We want the shear strain between [110] and [001] at which the minimum direct gap of CdS (zinc blende) comes to 1.39 eV, give or take 0.01 eV, and we are finding it with SCAN+rVV10 in VASP 6.6.1. Only 0, +1.5, +3 and +4.5 % are open to us as settings for the runs.

At +4.5 %, the starting point, the result is 1.36 eV. A value that is too low from the very end of the range narrows things down to one side. Our next run therefore used +1.5 %, and it returned 1.43 eV. Drawing a straight line through the last two results puts the target near +3.2 %. We ran the closest available setting, +3 %, and got 1.39 eV. That does it. At +3 % the result is 1.39 eV, which meets the target of 1.39 eV, after three runs in total.